Maximum zone-centre phonon frequency without LO shift of crystals that contain bismuth: search for a target value

Which of 9 crystals that contain bismuth has a maximum zone-centre phonon frequency without LO shift of 172.0 cm⁻¹ within 8.0 cm⁻¹? Candidates are calculated one after the other with PBE+D3(BJ) in the unnamed plane-wave code.

Values of mean nearest-neighbour distance for each candidate, from earlier calculations, are listed below.

```
candidate,mean nearest-neighbour distance (Å)
Bi2SBr2O (P-4m2),2.810
LiBiBr2Cl2 (Cmmm),2.685
Bi2Sb2Te3S3 (C2/m),2.831
Bi4Se3O3 (C2),2.392
Zn2BiBr (R3m),2.677
BiSbSe3 (R3m),2.865
Bi4Te3O3 (C2),2.436
BiSbTe2Se (P2_1/m),2.902
Bi3SbS6 (R-3m),2.734
```

For crystals that contain bismuth, earlier results indicate that a larger mean nearest-neighbour distance mostly goes with a lower maximum zone-centre phonon frequency without LO shift. The next candidate is chosen on this basis.

The first candidate is Zn2BiBr. Its maximum zone-centre phonon frequency without LO shift comes out as 195.7 cm⁻¹. Above target. Next is Bi3SbS6, with a larger mean nearest-neighbour distance (2.734 Å). Result: 270.0 cm⁻¹. Contrary to expectation, Bi3SbS6 lies further from the target. Factors other than the mean nearest-neighbour distance evidently matter, and the search goes on. Since the value is above the target, BiSbTe2Se is chosen next for its larger mean nearest-neighbour distance of 2.902 Å. It yields 170.2 cm⁻¹. This meets the target of 172.0 cm⁻¹, so the search ends with this crystal after three runs.